**Finding a crystal with a set formation energy among crystals of four elements**

The question is which of 14 crystals of four elements reaches a formation energy of -1.83 eV/atom, within 0.08 eV/atom. We answer it by calculating one candidate after the other with PBEsol in VASP.

The volume per atom of each candidate is known from earlier calculations and is listed below.

| candidate | volume per atom (Å³) |
|---|---|
| Zr2Hf2CuAu (C2/m) | 19.31 |
| ZrGePb2N4 (Cm) | 16.22 |
| Al3GaSb2As2 (Cmm2) | 25.90 |
| Cs2GeSnCl6 (P4/mmm) | 30.99 |
| ZrHfTi2N4 (I4/mmm) | 10.58 |
| ZrNbCN (P4mm) | 11.51 |
| AlGaAsP (C2) | 21.51 |
| La2Au4HgGe (R-3m) | 21.92 |
| AgHgTeI (Pmma) | 33.82 |
| ZrTaSiGe (Pmmm) | 16.99 |
| K2TiCoO4 (Pmm2) | 11.86 |
| Y2AlRuO6 (P4/mmm) | 10.82 |
| GePbB2C (Ima2) | 15.71 |
| SiGeSn2Te8 (P-42m) | 31.34 |

We let earlier results for crystals of four elements guide the choice. In those, a larger volume per atom mostly came with a higher formation energy.

Our first candidate, ZrNbCN, has a formation energy of -1.19 eV/atom. The result is above the target. We therefore try ZrHfTi2N4, with a smaller volume per atom of 10.58 Å³, and obtain -1.91 eV/atom. This is our crystal: ZrHfTi2N4 gives -1.91 eV/atom, which meets the target of -1.83 eV/atom. The search took two runs.